Which of 13 crystals that contain aluminium has a minimum direct gap of 3.477 eV, within 0.100 eV? We calculate the minimum direct gap for one candidate at a time with GLLB-SC in GPAW 26.7.0. Structure relaxation was done with LDA prior to the calculations listed here.

The mean atomic mass is already known for each candidate:

```
candidate,structure,mean atomic mass (u)
Ga3AlN4,Cm,36.5
AlP,wurtzite,29.0
YAlGa2N4,Pm,38.9
GaAlP2,P3m1,39.7
AlGa6InAs6P2,Cm,67.0
Al2GaInO6,Cm,33.5
ScAlN2,P-6m2,25.0
Al2InSb3,I-4m2,89.0
Sc2AlGaO6,P-6m2,28.3
Al3AsP2,P3m1,36.3
Al3AsP2,Imm2,36.3
Ga3AlN4,P3m1,36.5
Al5InSb6,P31m,81.7
```

The choice follows a trend seen in earlier results for crystals that contain aluminium. When the mean atomic mass is higher, the minimum direct gap is mostly smaller. The first candidate is AlGa6InAs6P2. Its minimum direct gap comes out as 1.400 eV. This falls short. The next candidate, Al3AsP2 (P3m1), has a lower mean atomic mass of 36.3 u. Its result is 3.526 eV. This crystal meets the target of 3.477 eV. The search ends here.